# Locating the thickness of a film with (10-10) faces at which GaSb (wurtzite) reaches a target minimum direct gap

We want to find the thickness of a film with (10-10) faces at which GaSb (wurtzite) has a minimum direct gap of 0.66 eV, give or take 0.01 eV. The runs use PBEsol in GPAW 26.7.0. Keep in mind that calculations can be run only at 3.7, 7.5, 11.2 and 14.9 Å, so the answer has to be one of these settings.

Our starting point is 11.2 Å, which gives 0.64 eV. Since the result is too low and the direction is not yet known, a second run follows at 3.7 Å, giving 1.58 eV. The target lies between the results at 3.7 Å and 11.2 Å, so we try 7.5 Å, which lies between them. It gives 0.66 eV. This is within the tolerance, so the search ends here.